Search over share of Sn replaced by Si for a target density in MgSnN2 (R3m)

This section determines the share of Sn replaced by Si required for MgSnN2 (R3m) to reach a density of 5.10 g/cm³ within 0.10 g/cm³. All runs were performed in the unnamed plane-wave code at the r2SCAN level. Calculations are available only at 0, 25, 50, 75 and 100 %.

The first setting tested was 75 %, giving 3.71 g/cm³. The value falls short of the target, and with a single point the direction of change is unknown. A second calculation at 100 % gave 3.09 g/cm³. A linear estimate from the last two results places the target near 19 %. The closest available setting is 25 %, which gave 4.67 g/cm³. A straight line through the last two runs reaches the target at about 5 %. The nearest available setting, 0 %, gave 5.05 g/cm³. The required value of 5.10 g/cm³ is reproduced within the tolerance. No further settings were tried.